A crystal with a prescribed lattice parameter a from among crystals of space group I4/mmm

The question here is which of 10 crystals of space group I4/mmm has a lattice parameter a of 3.7960 Å, to within 0.0300 Å. I calculated the lattice parameter a of the candidates one after another with MS-PBEl, using VASP 6.6.1.

The candidates and their known mean atomic masses are shown in the table below.

| candidate | mean atomic mass (u) |
|---|---|
| TaNi2Si2 | 71 |
| TaAl3 | 65 |
| InNi3 | 73 |
| BaRh2B2 | 73 |
| InAg3 | 110 |
| V2In | 72 |
| HfNi2Si2 | 70 |
| BaPt2B2 | 110 |
| V2Al | 43 |
| V2Ga | 57 |

Earlier results for crystals of space group I4/mmm show that those with a higher mean atomic mass mostly have a larger lattice parameter a. I used this trend to guide the choice of candidates.

1. The first candidate was V2In, for which I obtained a lattice parameter a of 3.1949 Å.
2. With the result too low, I selected InAg3, which has a higher mean atomic mass of 110 u. It yielded 4.1898 Å.
3. Since the result is above the target, the next candidate was InNi3, with a lower mean atomic mass of 73 u. This gave 3.7835 Å.

With this result inside the tolerance, I identified this crystal as the one sought.